**Which of the crystals of space group I4mm has the target formation energy?**

Using SCAN in VASP, we go through 12 crystals of space group I4mm one by one, looking for a formation energy of -0.475 eV/atom within 0.100 eV/atom.

Below is the mean nearest-neighbour distance of each candidate, as found in earlier calculations.

```
candidate  mean nearest-neighbour distance (Å)
LaMgAlO4                                1.8719
HfTiCrN3                                2.0614
LaMgScO4                                1.9782
ScAlGaN3                                2.0239
SrMg2ZnIn                               2.8904
SrMg2InSn                               3.0060
SrMg2AlIn                               2.9235
ZrHfCrN3                                2.1197
YScInN3                                 2.2678
LaYMgO4                                 2.0686
LaLuMgO4                                2.0438
SrMg2InGe                               2.8800
```

Among crystals of space group I4mm, a larger mean nearest-neighbour distance has mostly gone with a higher formation energy in earlier results. We use that to guide the choice.

We start with LaMgScO4, which gives a formation energy of -3.344 eV/atom. Below the target. SrMg2InSn has a larger mean nearest-neighbour distance, 3.0060 Å, and gives -0.505 eV/atom. That fits the target of -0.475 eV/atom, so this crystal is the answer.